## Searching crystals that contain silver for a target band gap

The question here is which of 13 crystals that contain silver has a band gap of 2.02 eV, within 0.08 eV. We calculate the band gap for one candidate at a time, using vdW-DF3-opt1 in Quantum ESPRESSO.

For each candidate, the mean nearest-neighbour distance from earlier calculations is listed here.

| candidate | mean nearest-neighbour distance (Å) |
|---|---|
| LiAgB2O4 (I-4) | 1.675 |
| AlAgTe2 (P3m1) | 2.751 |
| LiCdAgSiSe4 (I-4) | 2.408 |
| LiAgB2Te4 (I-4) | 2.397 |
| AgGaS2 (R3m) | 2.427 |
| AgPN2 (I-42d) | 1.829 |
| CdAgAuSiSe4 (I-4) | 2.432 |
| LiAgB2S4 (I-4) | 2.074 |
| Cu2AgPSe4 (I-42m) | 2.355 |
| Al2GaAg3Se6 (C2) | 2.471 |
| AgGaS2 (P3m1) | 2.438 |
| CdCuAgSiSe4 (I-4) | 2.405 |
| Li2AgPSe4 (I-42m) | 2.353 |

In crystals that contain silver, as earlier results show, the band gap mostly decreases as the mean nearest-neighbour distance becomes larger. This served as our guide in the search. We start with LiAgB2O4, which gives 2.63 eV. Too high, so we move to a larger mean nearest-neighbour distance. The candidate AgPN2 has 1.829 Å and gives 1.96 eV. This is the crystal we were looking for, so the search ends here.